Searching films with (11-20) faces that contain oxygen for a wanted net spin moment per atom

Goal: a net spin moment per atom of 0.72 μB, within 0.05 μB, among 11 films with (11-20) faces that contain oxygen. Method: PBEsol in the unnamed plane-wave code, applied to one candidate after another. Previous calculations already give one property for each candidate. That property is the mean nearest-neighbour distance. The table shows it.

```
candidate,crystal structure,film,mean nearest-neighbour distance (Å)
GdScO3(11-20),–,"7 Å, Sc at the surface",2.053
Mn2ZnO6(11-20),P-31m,9.6 Å,1.788
MgZnCuO3(11-20),P3m1,8.0 Å,1.894
GdGaO3(11-20),–,"7 Å, Ga at the surface",1.919
CaFeSO(11-20),P6_3mc,7.5 Å,2.005
LiFeO2(11-20),R-3m,5.6 Å,1.901
LaGdO3(11-20),–,"7 Å, La at the surface",2.262
Pr2SeO2(11-20),P-3m1,3.9 Å,2.310
La2CoCuO6(11-20),R-3,5.5 Å,1.935
BiFeO3(11-20),R3c,8.2 Å,1.959
CoAs2O6(11-20),P-31m,9.6 Å,1.823
```

Earlier results on films with (11-20) faces that contain oxygen help here. Where the mean nearest-neighbour distance is larger, the net spin moment per atom is mostly larger. The next candidate is chosen on this basis.

We calculate CaFeSO(11-20) first. Its net spin moment per atom is 1.00 μB. The result is too high. LiFeO2(11-20) has a smaller mean nearest-neighbour distance, namely 1.901 Å. It comes out at 0.75 μB. This is the crystal we were looking for. Its result matches the target, 0.72 μB.